# Search of crystals of space group P2_13 for a specified value of density

Calculations with PET-OMat-S in UPET are carried out on 13 crystals of space group P2_13, one at a time, to find one with a density of 6.767 g/cm³, within 0.300 g/cm³.

The following table lists the candidates and their known mean atomic mass.

| candidate | mean atomic mass (u) |
|---|---|
| AlIr | 109.6 |
| ZnPt | 130.2 |
| NiSbS | 70.8 |
| PtSnSe | 130.9 |
| NiSi | 43.4 |
| MnGa | 62.3 |
| AuSnSb | 145.8 |
| AlNi | 42.8 |
| NiGe | 65.7 |
| AlPt | 111.0 |
| VGe | 61.8 |
| AlRu | 64.0 |
| AlPd | 66.7 |

For crystals of space group P2_13, previous results indicate that the density is mostly higher where the mean atomic mass is higher. The next candidate is chosen on this basis.

For MnGa, the first crystal considered, the calculation gives 7.400 g/cm³. The value lies above the target. The search therefore moves to VGe, whose mean atomic mass of 61.8 u is lower, and obtains 7.045 g/cm³. With this result the search is complete after two runs. The crystal matches 6.767 g/cm³ within the tolerance.